# LiRh (WC type): setting the density by biaxial strain in the (0001) plane

Using SIESTA 5.4.2 with LDA, we look for the biaxial strain in the (0001) plane at which the density of LiRh (WC type) comes to 7.28 g/cm³, to within 0.03 g/cm³. At settings other than -3, -2, -1 and 0 %, no runs can be done.

At 0 %, the first run gives 7.23 g/cm³.

Next is -1 %, chosen because stretching a crystal usually lowers its density and the value so far is too low. It gives 7.36 g/cm³. The search ends without a match. Results for -1 % and 0 %, which are neighbours among the available settings, lie on either side of 7.28 g/cm³, yet both fall outside the tolerance. The nearer one is 0 %, with 7.23 g/cm³. Linear interpolation puts the target at roughly -0.4 %.